The task is to find the biaxial strain in the (0001) plane at which the mean nearest-neighbour distance of GaBSbP (P3m1) reaches 2.1597 Å, within 0.0010 Å. Each run is a PET-OMAD-S calculation in UPET 0.3.1. Only the settings 0, +1, +2 and +3 % are supported for runs.

At 0 %, the first run yields 2.1400 Å. The current value is too low. Since stretching a crystal usually moves its atoms apart, the next run uses +1 %, which gives 2.1498 Å. The linear estimate from the last two runs is about +2.0 %. The run at +2 %, the closest available setting, gives 2.1598 Å. With this result inside the tolerance, the workflow finishes after three runs.